For GaAlP2 (P-4m2), the thickness of a film with (100) faces giving a band gap of 0.924 eV within 0.030 eV is sought by calculation (LDA, Quantum ESPRESSO 7.5). Settings that can be run are limited to 5.8, 9.6, 13.4 and 17.3 Å.

First run at 13.4 Å: 0.827 eV. The value is below the target, and the direction is not yet known. Second run at 5.8 Å gives 0.327 eV. Wrong direction. Run at 17.3 Å, on the other side, gives 0.931 eV. The target was 0.924 eV, and this result is within tolerance. Done.

The table gives every run in order of execution.

<table>
<tr><th>thickness (Å)</th><th>band gap (eV)</th></tr>
<tr><td>13.4</td><td>0.827</td></tr>
<tr><td>5.8</td><td>0.327</td></tr>
<tr><td>17.3</td><td>0.931</td></tr>
</table>